**A search over thickness of a film with (110) faces for a target mean nearest-neighbour distance in ScAlN2 (P4/mmm)**

This protocol describes a search for the thickness of a film with (110) faces at which the mean nearest-neighbour distance of ScAlN2 (P4/mmm) equals 2.115 Å within 0.003 Å. All runs use SevenNet-l3i5 in SevenNet. For this question, only the settings 4.3, 8.6, 12.9 and 17.2 Å are open to us in the runs.

The first run, at 8.6 Å, gives 2.080 Å.

Too low. To learn the direction, we make a second run at 17.2 Å, which yields 2.117 Å. The result is within the tolerance, which completes the search. In total we made two runs.